The search covered 14 crystals that contain zinc, and the aim was a formation energy of -1.39 eV/atom, within 0.06 eV/atom. The formation energy was obtained for each candidate in turn with PBEsol in the unnamed code.

Previous calculations supplied the mean nearest-neighbour distance of all candidates, which are set out in the following table.

| candidate | structure | mean nearest-neighbour distance (Å) |
|---|---|---|
| ZnMoN2 | P6_3/mmc | 2.120 |
| ZnFeSb2 | P-3m1 | 2.574 |
| La2ZnSiO6 | R-3 | 1.951 |
| MgZnCd2O4 | Amm2 | 2.029 |
| ZnAl2SiO6 | P4/mmm | 1.904 |
| MgZnCd2Te4 | Pm | 2.713 |
| LaZnAl | P-6m2 | 2.844 |
| ZnNi | P4/mmm | 2.481 |
| Zn2Cd3O5 | R-3m | 2.229 |
| ScZn2Ge | P4/mmm | 2.768 |
| Zn2Hg3Te4Se | R3m | 2.675 |
| ZnNiRu2 | P4/mmm | 2.578 |
| Zn2GeSnAs4 | I-4 | 2.461 |
| Zn3InAg3Sn | Pm | 2.746 |

Earlier results for crystals that contain zinc had shown that those with a larger mean nearest-neighbour distance mostly had a higher formation energy, and this guided the choice.

1. The search began with ZnNi, which gave -0.27 eV/atom.
2. Since the result was too high, the search moved to ZnMoN2, a crystal with a smaller mean nearest-neighbour distance of 2.120 Å. Its value was -0.41 eV/atom.
3. The result exceeded the target, and a candidate with a smaller mean nearest-neighbour distance was chosen, ZnAl2SiO6 at 1.904 Å. This gave -1.35 eV/atom.

The crystal examined last was accordingly the one being looked for.